## Finding a crystal with a set band gap among films that contain silver

Using PBEsol in the unnamed code, calculate the band gap of 12 films that contain silver one by one until one comes to 0.398 eV within 0.080 eV. Previously calculated mean nearest-neighbour distance per candidate:

```
candidate           crystal structure                    film  mean nearest-neighbour distance (Å)
Ti3Ag(111)                 Cu3Au type                   9.3 Å                                2.792
InAgS2(010)                    Pna2_1                   4.1 Å                                2.398
ZrAg(001)                      P4/nmm                   6.5 Å                                2.857
AlAgS2(11-20)                    P3m1                   8.7 Å                                2.318
Na3Ag2Cl5(010)                   Immm                   5.5 Å                                2.701
Na3LiAgBr2Cl3(100)               Imm2                   6.0 Å                                2.662
BaMgAgGe2(100)                  I-4m2                   6.8 Å                                2.738
InAg2BS4(100)                     I-4                   5.5 Å                                2.119
BeAg2SnS4(100)                    I-4                   8.4 Å                                2.204
NiCuAg4Sn2(100)                     –  9 Å, Cu at the surface                                2.758
Ti4Al5Ag(110)                  P4/mmm                   8.0 Å                                2.746
BaAgP(11-20)                 P6_3/mmc                  11.1 Å                                2.721
```

Guide for the search: among films that contain silver, the mean nearest-neighbour distance and the band gap have mostly moved in opposite directions in earlier results, a larger mean nearest-neighbour distance going with a smaller band gap.

First candidate: Ti3Ag(111), band gap 0.000 eV.

Since the last result is too low, tried Na3Ag2Cl5(010) (a smaller mean nearest-neighbour distance, 2.701 Å) and got 2.261 eV.

The last two results, joined by a straight line, meet the target at a mean nearest-neighbour distance of about 2.776 Å. Of the remaining crystals, NiCuAg4Sn2(100) (2.758 Å) is closest. It gives 0.000 eV.

A straight line through the last two results puts the target at a mean nearest-neighbour distance of about 2.748 Å. Nearest of those left is Ti4Al5Ag(110), at 2.746 Å, and it gives 0.000 eV.

Result below target. Next candidate BaAgP(11-20), whose mean nearest-neighbour distance of 2.721 Å is smaller. It gives 0.277 eV.

No crystal found. From what has been calculated, and from the rule the search followed, a suitable crystal ought to have a mean nearest-neighbour distance somewhere between 2.701 Å and 2.721 Å. None of the candidates not yet tried sits in that interval. The nearest value obtained was that of BaAgP(11-20), 0.277 eV.